Among 10 crystals that contain carbon, we calculate the mean nearest-neighbour distance of one candidate at a time with PBEsol in CP2K, looking for one within 0.0200 Å of 2.1823 Å.

The table below gives the mean atomic mass, which is known for all candidates:

```
candidate  structure  mean atomic mass (u)
SiSn2C            Cm                 69.38
HfNbC            R3m                 94.47
ZrHfC2          R-3m                 73.43
NbSi4C5          R3m                 26.53
NaCNO            R3m                 16.25
Sn9C             I-4                108.04
Si2GeC            Cm                 35.20
Nb2CN           R-3m                 52.96
SrSnCO          P3m1                 58.59
ReC2        P6_3/mmc                 70.08
```

Previous results give us a rule of thumb for crystals that contain carbon. When their mean atomic mass is higher, their mean nearest-neighbour distance is mostly larger too, and this guides the choice.

Our first calculation, for SrSnCO, gives 2.2210 Å. That is too high, so the next pick has a lower mean atomic mass: Si2GeC, at 35.20 u. It gives 2.0457 Å. The linear estimate from the last two results is a mean atomic mass of about 53.43 u. That makes Nb2CN, with 52.96 u, the nearest remaining match, and it gives 2.1984 Å. With this result, the search is over: this is the crystal we wanted, found after three runs.